**A crystal with the wanted minimum direct gap among crystals of space group Fm-3m**

Which of 10 crystals of space group Fm-3m has a minimum direct gap of 4.554 eV, to within 0.100 eV? I answer it with rev-vdW-DF2 in CP2K 2026.2, one candidate after another.

Earlier calculations give the mean nearest-neighbour distance for each candidate, listed below.

```
candidate   mean nearest-neighbour distance (Å)
Ba2ScNbO6                                2.2105
NaBiF6                                   2.0878
K2PtCl6                                  2.5928
NaAsF6                                   1.8426
Sr2TaInO6                                2.1729
LuYAl2O6                                 1.9933
Sr2ZnWO6                                 2.1128
Rb2PtCl6                                 2.6113
Cs2PtCl6                                 2.6434
Cs2AlCuCl6                               2.6398
```

For crystals of space group Fm-3m, earlier results show the minimum direct gap mostly falling as the mean nearest-neighbour distance rises. I use this to pick the next candidate.

My first calculation is for Sr2TaInO6 and gives 4.041 eV. That is too low, so I take a crystal with a smaller mean nearest-neighbour distance next: NaBiF6, whose mean nearest-neighbour distance is 2.0878 Å. It gives 2.180 eV. The value for NaBiF6 moves away from the target, which shows that the mean nearest-neighbour distance is not the whole story. Since the result lies below the target, I pick NaAsF6, whose mean nearest-neighbour distance is smaller at 1.8426 Å. It gives 4.544 eV. This lies within the tolerance, so the search ends with this crystal after three runs.